For Ta2O5 (Pbam), the share of Ta replaced by Nb is varied until the lattice parameter c equals 3.559 Å within 0.001 Å. All runs use r2SCAN in VASP 6.6.1. Only the settings 0, 25, 50, 75 and 100 % can be used for runs.

The search begins at 25 %, which gives 3.563 Å.

The result exceeds the target. To learn the direction, a second run is made at 50 %. It gives 3.557 Å. 25 % and 50 % are neighbouring settings. The target of 3.559 Å lies between their results, but neither is within the tolerance. The closest is 50 %, with 3.557 Å. Linear interpolation between the two results puts the target at about 42 %.